Here is the search for a maximum atomic spin moment of 2.418 μB, within 0.100 μB, among 13 films with (111) faces. The maximum atomic spin moment was calculated for one candidate at a time, with PBE in CP2K 2026.2. Bear in mind that the structures were relaxed with a different method, PBEsol, before these runs.

For each candidate, the density of states near the Fermi level is known from earlier work, and I've listed it below.

| candidate | crystal structure | film | DOS within 0.2 eV of the Fermi level (states/eV per atom) |
|---|---|---|---|
| Fe3Pt(111) | Cu3Au type | 10.6 Å | 1.142 |
| Fe3Ni2Mo3(111) | – | 8 Å, Mo at the surface | 1.155 |
| MnNi3(111) | Cu3Au type | 6.1 Å | 1.070 |
| La2MnGa3Ge3(111) | – | 10 Å, Ge at the surface | 0.306 |
| La2MnGa3Cd3(111) | – | 10 Å, Cd at the surface | 0.931 |
| Fe3Ge(111) | Cu3Au type | 8.3 Å | 0.660 |
| La2MnGa6(111) | – | 10 Å, Ga at the surface | 0.582 |
| Ni3Pt(111) | Cu3Au type | 4.2 Å | 1.601 |
| Fe3Ni2Pt3(111) | – | 8 Å, Pt at the surface | 0.774 |
| Fe6AuPt(111) | – | 8 Å, Au at the surface | 1.086 |
| Ni(111) | fcc | 4.0 Å | 1.738 |
| La2MnAl3Ga3(111) | – | 10 Å, Al at the surface | 0.570 |
| GaNi3(111) | Cu3Au type | 4.1 Å | 1.163 |

Past results for films with (111) faces show the density of states near the Fermi level and maximum atomic spin moment moving in opposite directions for the most part, with a higher density of states near the Fermi level generally meaning a smaller maximum atomic spin moment. That shaped the order of the search. La2MnGa3Ge3(111) was calculated first and gave a maximum atomic spin moment of 3.357 μB. With the result too high, I turned to Fe3Ge(111), which has a higher density of states near the Fermi level (0.660 states/eV per atom), and obtained 2.445 μB. So this is the crystal in question, and the search ended after two runs.